We search among 9 crystals that contain gallium for one whose formation energy equals −0.3454 eV/atom to within 0.0300 eV/atom. Each candidate is calculated in turn, using r2SCAN in the unnamed plane-wave code. The following table gives the known mean atomic mass of each candidate.

| candidate | mean atomic mass (u) |
|---|---|
| GaIn2Sb2As (Imm2) | 103 |
| GaAuPdSb (P3m1) | 124 |
| Al2GaSbAs2 (P3m1) | 66 |
| Ga4CuIr (I422) | 89 |
| Ga3SbAs2 (I-4m2) | 80 |
| ScGaP2O8 (P-4) | 25 |
| Ga2In4Sb3As3 (P3m1) | 99 |
| Ga2CuAgTe3Se (Pc) | 97 |
| NaLiGa2Se4 (C222_1) | 61 |

Among crystals that contain gallium, a higher mean atomic mass has mostly gone together with a higher formation energy in earlier results, and the search uses this to decide which candidate to try.

1. The first candidate is GaIn2Sb2As, and its formation energy comes out as −0.2612 eV/atom.
2. That result is too high, so a crystal with a lower mean atomic mass comes next: Ga2In4Sb3As3, whose mean atomic mass is 99 u. It gives −0.2681 eV/atom.
3. Since the value lies above the target, we turn to a crystal with a lower mean atomic mass, namely Ga2CuAgTe3Se with 97 u, and obtain −0.3475 eV/atom.

Ga2CuAgTe3Se meets the target with −0.3475 eV/atom, after three runs in all.